### Solution: the biaxial strain in the (100) plane needed for a given density of CoNi3Si4 (Pm)

The task is to find the biaxial strain in the (100) plane at which CoNi3Si4 (Pm) has a density of 5.97 g/cm³, to within 0.01 g/cm³. The density is calculated with PET-MAD-S 1.6 in UPET. Runs are possible at 0, +1, +2 and +3 % and at no other setting.

The search begins with a run at 0 %, which gives 6.11 g/cm³. It is known that stretching a crystal usually lowers its density. Since the value so far is too high, this points the search toward +2 %, and that setting gives 5.97 g/cm³. Since this value lies within the tolerance, no further run is needed.